Dependence of the strain normal to the plane of Hf3N2 (R-3m) on biaxial strain in the (0001) plane

Problem: find the biaxial strain in the (0001) plane at which the strain normal to the plane of Hf3N2 (R-3m) reaches -1.1 % within 0.2 %. The strain normal to the plane is calculated with SevenNet-l3i5 in SevenNet. Only the settings -2, -1, +1 and +2 % can be computed.

Starting at +2 %, the result is -2.0 %.

The setting -1 % is chosen next, since the value so far is too low and a crystal that is stretched in a plane usually gets thinner across it. The calculation at -1 % gives 1.1 %.

Assuming a straight line through the last two results, the target lies near +1.1 %. The run is made at the closest available setting, +1 %, and gives -1.0 %.

The result lies within the tolerance, so the search ends here.